The aim is to find, among 10 crystals that contain platinum, one whose density equals 9.76 g/cm³ within 0.30 g/cm³. Candidates are calculated one at a time with PBEsol, using VASP.

For each candidate, the mean atomic mass is available in advance, as listed below.

```
candidate     structure  mean atomic mass (u)
Co2Pd2PtSi5        P4mm                  66.6
LaGa3Pt            I4mm                 108.6
AlPt3        Cu3Au type                 153.1
Co2PtRuSi8       P4/mmm                  53.2
Ti4PdPt3Sn4       P-43m                 113.2
PtRu3              Imm2                 124.6
Al2Ni2CuPt        P-4m2                  71.7
PtS              P4_2/m                 113.6
HoPtBi         P4_2/mmc                 189.7
CuAgPtSn          F-43m                 121.3
```

Earlier results for crystals that contain platinum show that those with a higher mean atomic mass mostly have a higher density. This guides the choice of candidates. As the first candidate, Al2Ni2CuPt has a density of 7.93 g/cm³. The value is too low. We therefore turn to LaGa3Pt, whose mean atomic mass is higher at 108.6 u, and obtain 9.20 g/cm³. Linear estimation from the last two results points to a mean atomic mass of about 124.9 u. We take PtRu3, whose mean atomic mass of 124.6 u is the closest available, and obtain 15.07 g/cm³. Drawing a straight line through the last two points gives a mean atomic mass of about 110.1 u for the target. Ti4PdPt3Sn4, with 113.2 u, is the nearest of those left and gives 9.70 g/cm³. It is the crystal that was looked for, and the search ends here.